### A crystal with a set elastic constant C11, sought among crystals that contain nitrogen

Among 9 crystals that contain nitrogen, we seek one with an elastic constant C11 of 178 GPa (within 10 GPa). Candidates are calculated singly, with PET-MAD-S 1.6 in UPET, until one meets this.

For each candidate, the formation energy is already known from previous calculations. These values are collected below.

\begin{tabular}{lr}
\hline
candidate & formation energy (eV/atom) \\
\hline
In2PN (P3m1) & -0.071 \\
Nb6CN2 (P312) & -0.915 \\
NbVN2 (P-6) & -1.212 \\
La3ScN (Pm-3m) & -0.571 \\
Mg2AuN (R3m) & -0.706 \\
LuNbN2F2 (P-4m2) & -2.433 \\
Al2CuSiN4 (P-6m2) & -0.722 \\
Zr3HfN4 (P4/mmm) & -1.964 \\
Li2GeN2 (I4/mmm) & -0.223 \\
\hline
\end{tabular}

Since earlier results for crystals that contain nitrogen show the elastic constant C11 mostly to be lower when the formation energy is higher, the candidates are chosen with this in mind.

1. Starting with La3ScN, we obtain an elastic constant C11 of 78 GPa.
2. Since the value falls short of the target, the next candidate should have a lower formation energy. This is NbVN2, at −1.212 eV/atom, which yields 525 GPa.
3. As the result lies above the target, the next choice is Mg2AuN, with a higher formation energy of −0.706 eV/atom. It gives 178 GPa.

Since this agrees with 178 GPa, the crystal sought has been found, after three runs.